Which of the films that contain vanadium has the wanted surface energy?

The task is to find, among 10 films that contain vanadium, a crystal whose surface energy is 0.970 J/m², to within 0.100 J/m². Each candidate is calculated in turn with PBEsol in VASP 6.6.1. The table below lists the mean nearest-neighbour distance of each candidate, taken from earlier calculations.

| candidate | crystal structure | film | mean nearest-neighbour distance (Å) |
|---|---|---|---|
| VCo2MoSi2(100) | Pmn2_1 | 5.3 Å | 2.30 |
| TaVO4(100) | Cmmm | 6.6 Å | 1.88 |
| V2O5(010) | Pmmn | 17.3 Å | 1.70 |
| VPt2(001) | Immm | 12.6 Å | 2.67 |
| VN(11-20) | WC type | 6.8 Å | 1.97 |
| TiVO4(100) | Cmmm | 6.4 Å | 1.82 |
| VRuO4(010) | P2_1/c | 9.5 Å | 1.85 |
| VAl3(100) | I4/mmm | 5.6 Å | 2.64 |
| VP(10-10) | NiAs type | 10.7 Å | 2.33 |
| VPt3(111) | Cu3Au type | 4.5 Å | 2.52 |

The choice is guided by earlier results for films that contain vanadium. In these, a larger mean nearest-neighbour distance mostly comes with a higher surface energy. The search starts with V2O5(010), which gives 0.677 J/m². That is too low, so the next candidate should have a larger mean nearest-neighbour distance: TiVO4(100), at 1.82 Å. It gives 0.345 J/m². The rule of thumb does not hold for TiVO4(100), whose result lies further from the target. Clearly more than the mean nearest-neighbour distance counts here, and we continue. As the value falls short of the target, a crystal with a larger mean nearest-neighbour distance is chosen next. This is VN(11-20), at 1.97 Å, and the result is 3.658 J/m². A straight line through the last two results puts the target at a mean nearest-neighbour distance of about 1.85 Å. Of the remaining candidates, VRuO4(010) comes nearest, with 1.85 Å, and gives 0.984 J/m². That is close enough to 0.970 J/m², and the search ends with this crystal.